Calculations with PBEsol, run in VASP 6.6.1, are used to find the biaxial strain in the (0001) plane that gives GeS (R3m) a mean nearest-neighbour distance of 2.53 Å within 0.01 Å. The runs are restricted to the settings -4.5, -3, -1.5 and 0 %. Intermediate values cannot be computed.

At 0 %, the first calculation yields 2.56 Å. It is known that stretching a crystal usually moves its atoms apart. With the current value too high, this points to -3 % as the next setting, which gives 2.51 Å. By a linear estimate from the last two runs, the target lies near -1.8 %. The closest available setting, -1.5 %, gives 2.53 Å. The result lies within the tolerance of the target value, so the search is complete after three runs.

The following table gives every run described so far, in order of execution.

```
strain (%)  mean nearest-neighbour distance (Å)
0                                          2.56
-3                                         2.51
-1.5                                       2.53
```